### Matching a wanted minimum optical phonon frequency across crystals of space group R3m

Which of 11 crystals of space group R3m has a minimum optical phonon frequency of 228.26 cm⁻¹ within 7.00 cm⁻¹? Minimum optical phonon frequency is calculated one candidate at a time with r2SCAN in the unnamed code. From previous calculations, the candidates have the following mean nearest-neighbour distances:

```
candidate    mean nearest-neighbour distance (Å)
B5SbAsP3                                   2.000
TiMoN                                      2.081
GaAlSb2                                    2.662
Ga5SbAsP3                                  2.401
AlGa2In2Sb5                                2.706
Ga3B2P5                                    2.137
Al2O3                                      1.864
CdHgTeS                                    2.623
Zn3CdSe2S2                                 2.394
In5As3P2                                   2.592
Al5SbAsP3                                  2.413
```

In earlier results for crystals of space group R3m, mean nearest-neighbour distances and minimum optical phonon frequencies mostly move in opposite directions: a larger mean nearest-neighbour distance usually means a lower minimum optical phonon frequency. This guides the choice.

Candidate 1 is AlGa2In2Sb5, with a minimum optical phonon frequency of 28.64 cm⁻¹. Since the target is undershot, the next candidate is Al2O3, whose mean nearest-neighbour distance is smaller at 1.864 Å, and it returns 232.16 cm⁻¹. This crystal is the one looked for, and the search ends here.